## Search over biaxial strain in the (001) plane for a chosen volume per atom of ReW3Se6S2 (Pm)

The aim was to find the biaxial strain in the (001) plane at which the volume per atom of ReW3Se6S2 (Pm) reached 18.587 Å³, within 0.030 Å³. Calculations with GFN1-xTB in tblite were used. Runs were possible only at 0, +0.5, +1 and +1.5 %.

Run 1 was made at +1 % and gave 18.515 Å³. The last value came out too low. As stretching a crystal usually gives it more volume, the appropriate side was clear, and +1.5 % produced 18.646 Å³. No setting met the tolerance. The target of 18.587 Å³ lay between the results for +1 % and +1.5 %, two neighbouring settings, but neither result came within the tolerance. The closest was +1.5 %, at 18.646 Å³. A linear interpolation between the two results reached the target at about +1.27 %.